Goal: find the thickness of a film with (110) faces at which BN (zinc blende) has an ionisation energy of 6.684 eV within 0.010 eV, using PBE calculations in GPAW. At settings other than 5.1, 9, 12.8 and 16.6 Å, no runs can be done.

At 5.1 Å, the first run gives 6.469 eV. Starting from an extreme setting gave a value that was too low. That leaves settings on one side only, and 12.8 Å comes next, with a result of 6.665 eV.

That step went the right way but not far enough, so 16.6 Å is next. It gives 6.691 eV. The target of 6.684 eV is met within the tolerance, and the search is complete after three runs.